**Which of the crystals of space group I-4 that contain oxygen has the wanted band gap?**

The task is to find, among 11 crystals of space group I-4 that contain oxygen, a crystal whose band gap is 5.736 eV, to within 0.200 eV. Each candidate is calculated in turn with PBE in Quantum ESPRESSO. Before these calculations, the structures had been relaxed with another method, PBEsol.

The following table lists the candidates together with their mean atomic mass, which is already known.

\begin{tabular}{lr}
\hline
candidate & mean atomic mass (u) \\
\hline
VCu4O4 & 41.0 \\
AlPO4 & 20.3 \\
Hf2SiGeO8 & 48.8 \\
GaPO4 & 27.4 \\
ZnCu2SnO4 & 46.9 \\
ZrHf2TiO8 & 52.0 \\
LaScNb2O8 & 41.5 \\
ZnSO4 & 26.9 \\
CdSO4 & 34.7 \\
BaSrHfTiO6 & 54.7 \\
AlNO4 & 17.5 \\
\hline
\end{tabular}

Since earlier results for crystals of space group I-4 that contain oxygen show that a higher mean atomic mass mostly goes with a smaller band gap, we can use the mean atomic mass to guide the choice.

The search starts with ZnCu2SnO4, which gives 0.000 eV. As the value falls short of the target, a crystal with a lower mean atomic mass is chosen next. This is AlPO4, at 20.3 u, and the result is 5.775 eV. This matches the target within the tolerance, so this crystal is the one we were looking for.